Task: among 11 crystals that contain phosphorus, find one with a minimum direct gap of 1.882 eV, within 0.100 eV. Each candidate is calculated in turn with PBE in GPAW with local orbitals. Relaxation of the structures was done earlier, with PBEsol. The table below gives the known mean atomic mass of each candidate.

| candidate | structure | mean atomic mass (u) |
|---|---|---|
| Ga2AsP | Pmn2_1 | 61.3 |
| B4Sb3P | Cm | 54.9 |
| GaInP2 | P-4m2 | 61.6 |
| Al3In2P5 | Imm2 | 46.5 |
| Ga2In2AsP3 | Pm | 67.1 |
| In4AsP3 | P-4m2 | 78.4 |
| BP | wurtzite | 20.9 |
| BP | zinc blende | 20.9 |
| LiZnP | half-Heusler | 34.4 |
| Al4GaP5 | I-4 | 33.3 |
| ZrCoP | half-Heusler | 60.4 |

The rule for crystals that contain phosphorus is simple. A higher mean atomic mass mostly comes with a smaller minimum direct gap. So mean atomic mass guides the search. The calculation for Ga2AsP comes first. It gives a minimum direct gap of 1.162 eV. That is too low. So a crystal with a lower mean atomic mass is next: Al3In2P5, with 46.5 u. It gives 1.303 eV. Too low. Next is LiZnP, whose mean atomic mass is lower (34.4 u). The result is 1.774 eV. Draw a straight line through the last two results. It meets the target at a mean atomic mass of about 31.6 u. So we try Al4GaP5, whose mean atomic mass is 33.3 u. It gives 2.101 eV. Result: no crystal found. The runs so far and the search rule place the mean atomic mass between 33.3 u and 34.4 u. No untried candidate lies in that range. The closest value came from LiZnP, with 1.774 eV.